## Tuning the mean nearest-neighbour distance of AlIn2SbP2 (I-4m2) by biaxial strain in the (001) plane

This search determines the biaxial strain in the (001) plane that brings the mean nearest-neighbour distance of AlIn2SbP2 (I-4m2) to 2.5404 Å, within 0.0009 Å. Calculations use r2SCAN and are performed in VASP. Runs are available only at the following settings: -0.75, 0, +0.75 and +1.5 %.

Run 1, at 0 %: 2.5346 Å. Because stretching a crystal usually moves its atoms apart, and the value obtained so far is too low, the search moves to +0.75 %. This run gives 2.5410 Å. This value lies within the tolerance around the target of 2.5404 Å, so the search stops here. Interpolating between the calculated points, 2.5404 Å corresponds to a setting of about +0.680 %.